# Exercise: searching crystals of space group Fddd for a wanted effective hole mass

Exercise: which of 11 crystals of space group Fddd has an effective hole mass of 2.44 mₑ, within 0.08 mₑ? The effective hole mass is calculated with PBEsol in VASP, one candidate at a time. Earlier calculations give the band gap of each candidate. They are listed below.

| candidate | band gap (eV) |
|---|---|
| K2VAgTe4 | 0.559 |
| Na2Pd3Se4 | 0.391 |
| GeO2 | 3.311 |
| CO2 | 5.373 |
| Cs2TaAgS4 | 2.512 |
| MgMn2O4 | 0.860 |
| K2LiVS4 | 1.493 |
| Rb2LiVS4 | 1.534 |
| Rb2Pd3Te4 | 0.400 |
| Cs2NaTaS4 | 2.781 |
| SiO2 | 5.601 |

What do earlier results tell us? For crystals of space group Fddd, the effective hole mass is mostly larger when the band gap is larger. We pick candidates with this in mind.

For Rb2Pd3Te4, the first candidate, we get 0.64 mₑ. We are too low. A crystal with a larger band gap should help. GeO2 has 3.311 eV and gives 2.42 mₑ. So this is the crystal we wanted. The search took two runs.